## Finding a crystal with a given band gap among crystals that contain cadmium

We search 10 crystals that contain cadmium for one with a band gap of 1.76 eV, within 0.07 eV. One candidate at a time is calculated with r2SCAN in Quantum ESPRESSO 7.5. Before these calculations, the structures had been relaxed with PBE, which is a different method. For every candidate, the mean atomic mass is already known. It is listed in the table below.

```
candidate  structure  mean atomic mass (u)
MnCd2NiS4       P3m1                 58.34
MnCdS2            Cm                 57.87
BaCd3O4        Pm-3m                 67.32
CdS         wurtzite                 72.23
Zn2CdS3         P3m1                 56.56
Ca2Cd3Si        R-3m                 74.25
CdAl2O4       spinel                 32.91
BaCd2P2        P-3m1                 84.82
CdHgS2          P3m1                 94.28
CdNiS2          P3m1                 58.81
```

Earlier results for crystals that contain cadmium show that those with a higher mean atomic mass mostly have a smaller band gap. This rule guides the choice of the next candidate. First, MnCd2NiS4 is calculated. The result is a band gap of 0.00 eV. The value is short of the target, so a crystal with a lower mean atomic mass comes next. For CdAl2O4, with 32.91 u, the result is 3.09 eV. Too high. Following the rule of thumb, we pick Zn2CdS3, with a higher mean atomic mass of 56.56 u. The result is 1.80 eV. No further crystals need to be checked, because this result is within the tolerance. This crystal is the one that was looked for.